For a set of 14 films with (11-20) faces that contain antimony, the task is to find one with an electron affinity of 4.09 eV, within 0.05 eV. Candidates are calculated one by one with LDA in CP2K. All structures used here had first been relaxed with PBEsol.

Earlier calculations give the following values of band gap for the candidates.

| candidate | crystal structure | film | band gap (eV) |
|---|---|---|---|
| Al2Ga2InSb5(11-20) | R3m | 4.4 Å | 1.17 |
| Ca2SbCl(11-20) | P3m1 | 6.9 Å | 0.87 |
| AlInSbN(11-20) | P3m1 | 3.9 Å | 1.46 |
| Mg4AlSb(11-20) | R-3m | 4.7 Å | 0.39 |
| NaSbTe2(11-20) | R-3m | 10.9 Å | 0.48 |
| Al3In2Sb5(11-20) | R3m | 8.9 Å | 0.75 |
| GaBSbN(11-20) | R3m | 3.5 Å | 1.45 |
| Ga2InSbAs2(11-20) | P3m1 | 6.3 Å | 0.16 |
| AlGa2SbAs2(11-20) | P3m1 | 8.3 Å | 0.82 |
| AlIn4Sb2P3(11-20) | R3m | 6.4 Å | 0.37 |
| AlBSbN(11-20) | R3m | 6.8 Å | 0.33 |
| In5SbAs4(11-20) | R3m | 6.6 Å | 0.32 |
| GaAlSb2(11-20) | R3m | 4.3 Å | 1.18 |
| GaInSb2(11-20) | R3m | 8.9 Å | 0.61 |

For films with (11-20) faces that contain antimony, earlier results show that a larger band gap mostly goes with a smaller electron affinity, and the choice of candidates followed this trend.

1. For the first candidate, NaSbTe2(11-20), the result is 4.30 eV.
2. Because this is too high, we move to a larger band gap and calculate GaInSb2(11-20), whose band gap is 0.61 eV. This gives 4.12 eV.

The search stopped here, since this crystal gives the required value within the tolerance.